This part searches for a value of the biaxial strain in the (001) plane that brings the mean nearest-neighbour distance of NbP (I4_1md) to 2.5313 Å. Results within 0.0006 Å count as a match. The method is PBEsol, and the program is the unnamed code. The set of possible settings is 0, +0.75, +1.5 and +2.25 %, and no others can be run.

The search begins at 0 %. Here the result is 2.5194 Å. So far the result is too low. Since stretching a crystal usually moves its atoms apart, the next setting should be +0.75 %. The run with +0.75 % gives 2.5224 Å.

The last step was in the right direction. More of the same change is needed. The run at +1.5 % gives 2.5266 Å. I drew a straight line through the last two results. It meets the target at about +2.34 %. The nearest setting is +2.25 %, which gives 2.5317 Å. The result matches 2.5313 Å within the tolerance. So the search stops after four runs.